### Strain normal to the plane of Ni2CuAg3Sn2 (P-4m2) and the biaxial strain in the (001) plane required for a given value

Which biaxial strain in the (001) plane gives Ni2CuAg3Sn2 (P-4m2) a strain normal to the plane of 1.408 %, to a tolerance of 0.300 %? Runs with SevenNet-0 in SevenNet 0.13.0 settle the question. Runs can be performed only at -1.6, -0.8, +0.8 and +1.6 %.

Starting at -1.6 %, one obtains 2.495 %.

The last value was too high, and a crystal that is stretched in a plane usually gets thinner across it. Accordingly, +0.8 % is tried next and yields -1.366 %.

The straight line through the two most recent results meets the target at about -0.92 %. The nearest possible setting is -0.8 %, and it gives 1.234 %.

That result lies within the tolerance, and the search is complete.